Al2SbP (R3m): vary biaxial strain in the (10-10) plane until the band gap is 0.342 eV (tolerance 0.006 eV). Calculated with PBEsol using VASP 6.6.1. Runs are available only at -1.5, -1, -0.5 and 0 %.

Run 1, at −1.5 %: 0.242 eV.
Result of the first run is below the target. That run already sat at the limit of the range, so the search can only move one way. −1 % gives 0.308 eV.
Still short of the target. Further on at −0.5 % gives 0.339 eV.
That meets the tolerance. No further runs needed.